I need the biaxial strain in the (010) plane at which ZnHgS2 (Cm) has an in-plane stress of 0.795 GPa, with a tolerance of 0.200 GPa. To find it I ran Stillinger-Weber calculations in LAMMPS at several settings. The settings open to me are -1.5, -0.75, +0.75 and +1.5 %. Nothing in between can be run.

A first calculation at +1.5 % yields 1.736 GPa. Status: the value is too high. From physics, more stretching needs more tensile stress. I therefore ran +0.75 % next, which returned 0.895 GPa. This is close enough to the target of 0.795 GPa, and the search ends after two runs.